Which share of Ti replaced by Zr gives HfTi3Si3Ge (Pm) a Young's modulus of 212 GPa, within 1 GPa? This is found by calculation, with PET-OMAD-S in UPET. The choice is restricted to 0, 33.3, 66.7 and 100 %.

A first run is made at 33.3 %. It gives 215 GPa. Too high. The direction is not yet known, so a second run is made at 100 %. It gives 209 GPa. The last two runs, joined by a straight line, point to about 67 %. The run is made at 66.7 %, the nearest setting, and gives 212 GPa. That is within the tolerance, so the search ends here.